Searching crystals that contain boron for a target formation energy

Task: among 12 crystals that contain boron, find one with a formation energy of 0.897 eV/atom, within 0.070 eV/atom. I compute one candidate at a time, using PBE+D3(BJ) in VASP.

From previous calculations, the candidates have the following volumes per atom:

| candidate | structure | volume per atom (Å³) |
|---|---|---|
| AlB7Sb2N6 | Pm | 13.06 |
| Al2GaB3As3N3 | P-62m | 15.41 |
| GaB5PN5 | Cm | 11.96 |
| B2SbN | Cmm2 | 14.87 |
| Al2GaB3P3N3 | P-62m | 14.34 |
| AlB3N4 | P-43m | 6.96 |
| ScB2N3 | Cm | 8.50 |
| InBSbN | Cm | 18.17 |
| Ga2B3AsN4 | R3m | 9.46 |
| AlB2As3 | Amm2 | 19.83 |
| AlB5Sb6 | Amm2 | 23.11 |
| AlB7P4N4 | Pmm2 | 12.24 |

For crystals that contain boron, I know from earlier results that the formation energy is mostly higher when the volume per atom is larger. I pick candidates accordingly. Ga2B3AsN4 comes first. It gives -0.561 eV/atom. Too low a result was obtained, and the next candidate, InBSbN, was picked for its larger volume per atom of 18.17 Å³. Its result is 0.387 eV/atom. A linear estimate gives a volume per atom of about 22.86 Å³. Among the remaining candidates, AlB5Sb6 is closest with 23.11 Å³. It gives 0.916 eV/atom. That matches 0.897 eV/atom, so the search ends here.